### Selecting a crystal by Young's modulus from crystals of four elements

A Young's modulus of 175.7 GPa, within 6.0 GPa, is the target for a search among 9 crystals of four elements. The calculations use MACE-MPA-0+D3(BJ) in MACE, one candidate after another.

From earlier calculations, the candidates have the following values of formation energy:

| candidate | formation energy (eV/atom) |
|---|---|
| Sr2ZrPbO6 (Fm-3m) | −2.654 |
| MgZnCd2O4 (P3m1) | −1.633 |
| Zn2Ga2CdO6 (R3m) | −1.670 |
| LaScIn2O6 (P-3m1) | −2.645 |
| Sb4Te2SeS3 (Pm) | −0.246 |
| Zr3Hf4TiS16 (P-3m1) | −1.630 |
| CdPbSeS (R3m) | −0.589 |
| Sr3ZrTi2O9 (P-3m1) | −3.398 |
| MgCd2HgS4 (Cm) | −0.765 |

Earlier results for crystals of four elements show that those with a higher formation energy mostly have a lower Young's modulus. This guides the choice among the candidates. The first candidate is Zr3Hf4TiS16, with a Young's modulus of 62.4 GPa. Since the value lies below the target, Sr3ZrTi2O9 is chosen next for its lower formation energy of −3.398 eV/atom. It yields 251.9 GPa. A straight line through the last two results puts the target at a formation energy of about −2.687 eV/atom. Of the crystals left, Sr2ZrPbO6 comes nearest (−2.654 eV/atom) and gives 178.4 GPa. This is the crystal that was looked for, and the search stops here.